Search over biaxial strain in the (0001) plane for a target band gap of GaAlN2 (P3m1)

Target: a band gap of 4.16 eV (within 0.01 eV) for GaAlN2 (P3m1). The biaxial strain in the (0001) plane is varied and each setting is calculated with HSE06@PBE in GPAW. Structures used here come from an earlier relaxation with PBEsol. The answer is limited to the computed settings, which are -1, -0.5, 0 and +0.5 %.

A first calculation at 0 % yields 4.20 eV. This is too high, and one run does not show which way to go, so a second run is made at -0.5 %. It gives 4.23 eV. Drawing a straight line through the last two runs puts the target near +0.67 %. The closest available setting is +0.5 %, which gives 4.16 eV. This value is close enough to 4.16 eV, so no further runs are needed. Total: three runs.

The table below gives every run in the order it was made.

```
strain (%)  band gap (eV)
0                    4.20
-0.5                 4.23
0.5                  4.16
```